Calculations with r2SCAN in GPAW 26.7.0 are used to find, among 9 crystals that contain sodium, a crystal with an effective electron mass of 0.185 mₑ, within 0.030 mₑ. The candidates are treated one at a time.

Previous calculations have established the minimum direct gap of each candidate. The table below presents these values.

| candidate | structure | minimum direct gap (eV) |
|---|---|---|
| Na2HgSe2 | I4/mmm | 1.79 |
| CsNa2P | Heusler | 1.54 |
| NaBiSe2 | R-3m | 1.59 |
| Na2PtC2 | P-3m1 | 0.55 |
| NaAgBrCl | R3m | 2.95 |
| Na3SbO4 | P-43n | 3.03 |
| NaPF4 | Cmcm | 4.11 |
| NaGaS2 | I-42d | 3.24 |
| NaLaHf2O6 | Imm2 | 4.74 |

Among crystals that contain sodium, a larger minimum direct gap has generally been found to accompany a larger effective electron mass in earlier results. The selection of candidates is guided accordingly.

As the first candidate, NaLaHf2O6 is calculated, yielding an effective electron mass of 0.964 mₑ.

Since the result exceeds the target, the next candidate is chosen with a smaller minimum direct gap. This is Na2HgSe2, with a minimum direct gap of 1.79 eV, and its calculation yields 0.295 mₑ.

Linear estimation from the two latest results indicates a minimum direct gap of about 1.30 eV. Of those remaining, CsNa2P (1.54 eV) is the nearest, and it gives 0.351 mₑ.

This departs from the rule of thumb: the result for CsNa2P lies further from the target, so factors other than the minimum direct gap must also play a part. To lower the result, a candidate with a smaller minimum direct gap is selected, namely Na2PtC2 (0.55 eV). It yields 0.157 mₑ.

With this result, the crystal sought has been found, the target of 0.185 mₑ having been met after four runs.